The maximum gap near the Fermi level of indium-doped crystals compared with a target value

Using PBEsol in VASP 6.6.1, we calculate the maximum gap near the Fermi level of 14 indium-doped crystals one by one until one reaches 3.349 eV, within 0.100 eV. The table below lists the change in volume per atom of each candidate, taken from earlier calculations.

\begin{tabular}{lrrr}
\hline
candidate & crystal structure & defect & change in volume (\%) \\
\hline
AlAs & zinc blende & In-doped, cell of 32 atoms & 1.3 \\
GaAl3As4 & P-43m & In-doped, cell of 32 atoms & 1.3 \\
AlGa2SbAs2 & Imm2 & In-doped, cell of 30 atoms & 1.4 \\
MgScGaO4 & R3m & In-doped, cell of 28 atoms & 3.5 \\
ZnGeN2 & R-3m & In-doped, cell of 28 atoms & 3.4 \\
Li4TiO4 & Cmcm & In-doped, cell of 36 atoms & 2.1 \\
Si2GeSnO8 & Cmmm & In-doped, cell of 48 atoms & 2.6 \\
Mg2SeS & R3m & In-doped, cell of 28 atoms & 2.0 \\
MgO & rock salt & In-doped, cell of 32 atoms & 4.7 \\
HfTiO4 & Pmc2\_1 & In-doped, cell of 24 atoms & 5.0 \\
MgCuO2 & P2\_1/m & In-doped, cell of 32 atoms & 0.4 \\
GeSn3O8 & Cmmm & In-doped, cell of 24 atoms & 1.4 \\
AlN & rock salt & In-doped, cell of 54 atoms & 2.2 \\
ZnAg2GeS4 & I-4 & In-doped, cell of 32 atoms & 1.5 \\
\hline
\end{tabular}

To choose among the candidates, we use what earlier results for indium-doped crystals show: a larger change in volume per atom mostly comes with a larger maximum gap near the Fermi level.

For In-doped AlAs, the first candidate, the calculated maximum gap near the Fermi level is 1.347 eV. That is too low, so the next candidate has a larger change in volume per atom: In-doped ZnGeN2, with 3.4 %. It gives 0.575 eV. The result for In-doped ZnGeN2 moved away from the target, against the rule of thumb, so the change in volume per atom is not all that counts. The search continues. Since the result lies below the target, we turn to a crystal with a larger change in volume per atom. This is In-doped HfTiO4, at 5.0 %, and it gives 3.300 eV. That is within the tolerance of the target, and this crystal is the one we wanted.